To find which of 13 crystals that contain lithium has an electronic permittivity within 0.10 of 3.92, I calculated the candidates in turn with PBE, using Quantum ESPRESSO 7.5. For each candidate, the band gap is known from calculations done before:

```
candidate          band gap (eV)
LiBeP (P4/nmm)             1.156
LiSiGeN3 (Cm)              3.505
LiAgF2 (P3m1)              1.663
Li8Se3O (Pm-3m)            2.428
Li8PbO6 (R-3)              2.365
LiGeBO4 (I-4)              4.520
Li5CuSO2 (P4/mmm)          2.387
NaLi3I4 (Pm-3m)            3.969
LiCl (wurtzite)            5.931
LiNbO3 (R3c)               3.522
LiAsF6 (R-3)               4.736
KNaLi2Se2 (P4mm)           2.153
CaLiGaF6 (P-31c)           6.398
```

From what we already know about crystals that contain lithium, a lower electronic permittivity usually comes with a larger band gap. That guided the next pick.

I began with LiAsF6 and found an electronic permittivity of 2.00.

That was too low. I tried Li8Se3O next, with a band gap of 2.428 eV, which is smaller, and found 4.22.

The result exceeded the target, and a candidate with a larger band gap was chosen, LiSiGeN3 at 3.505 eV. This gave 4.72.

LiSiGeN3 went the wrong way, contrary to what I expected from its band gap. So band gap is only part of the picture, and I continued. Being above the target, the result calls for a larger band gap. The next candidate, LiGeBO4 at 4.520 eV, gives 3.03.

From a linear estimate based on the last two results, the target should be near a band gap of 3.985 eV. The closest remaining candidate is NaLi3I4, at 3.969 eV, which gave 3.86.

So this is the crystal I was looking for, and I stopped after five runs.